## Screening crystals of space group P3m1 that contain tin for a target elastic constant C33

Which of the 13 crystals of space group P3m1 that contain tin has an elastic constant C33 of 169.1 GPa, to within 6.0 GPa? The elastic constant C33 is calculated for one candidate at a time with PBEsol in GPAW. Each candidate's formation energy has already been calculated. The values are summarised in the table below.

```
candidate,formation energy (eV/atom)
GeSn2Te2Se,-0.26
SiGe4Sn,0.06
GeSnSeS,-0.29
Ge2SnTe3,-0.15
ZnSnSeS,-0.46
ZnSnN2,0.04
CdSnPbTe3,-0.29
CsRbSnF6,-2.77
Si3Sn,0.13
ZnSnAsP,-0.13
Si2Ge3Sn,0.07
GeSn2Te2S,-0.26
CdSn2Se2S,-0.45
```

Earlier results for crystals of space group P3m1 that contain tin show that those with a higher formation energy mostly have a higher elastic constant C33, and this guides the choice of the next candidate. For the first candidate, Si2Ge3Sn, the result is 145.9 GPa. Since the value is too low, Si3Sn is tried next because of its higher formation energy of 0.13 eV/atom. Its result is 171.1 GPa. The value is close enough to 169.1 GPa, so this is the crystal required.